The aim is the pressure giving Ca2ZrSnO6 (Fm-3m) a volume per atom of 12.415 Å³, within 0.050 Å³, found by rigid-ion Morse calculations in LAMMPS 22 Jul 2025. Results are available solely for 0, 5, 10, 15 and 20 GPa.

Initially, at 0 GPa, the value is 13.480 Å³. It is known that pressure lowers the volume per atom. As the value obtained so far is too high, 5 GPa is chosen next and yields 13.116 Å³. A linear estimate places the target at about 14.6 GPa. The run at the nearest setting, 15 GPa, yields 12.528 Å³. Going further in the same direction, the run at 20 GPa gives 12.284 Å³. The target of 12.415 Å³ falls between the results of the neighbouring settings 15 GPa and 20 GPa, and the search ends without a setting that meets it. Linear interpolation suggests about 17.3 GPa. Of the two, 15 GPa is closer, with 12.528 Å³.

The following table lists all runs in chronological order.

```
pressure (GPa)  volume per atom (Å³)
0                             13.480
5                             13.116
15                            12.528
20                            12.284
```